For SrCoSO (Pmmm), the aim is to locate the pressure at which the density equals 4.56 g/cm³ within 0.02 g/cm³. The runs below were done with PBE in VASP 6.6.1. Calculations for this entry are available only at 0, 2, 4 and 6 GPa.

Starting at 0 GPa, the calculation gives 4.38 g/cm³. The value so far is too low, and since pressure raises the density, the next setting to try is 4 GPa, which gives 4.64 g/cm³. A linear estimate from the last two results puts the target near 2.8 GPa, so the next run is at 2 GPa, the closest setting available, and gives 4.52 g/cm³. The search ends without a setting inside the tolerance. The target of 4.56 g/cm³ lies between the results for 2 GPa and 4 GPa, which are neighbours among the available settings, but both miss it. The closest is 2 GPa, with 4.52 g/cm³. Interpolating linearly between them places the target at roughly 2.7 GPa.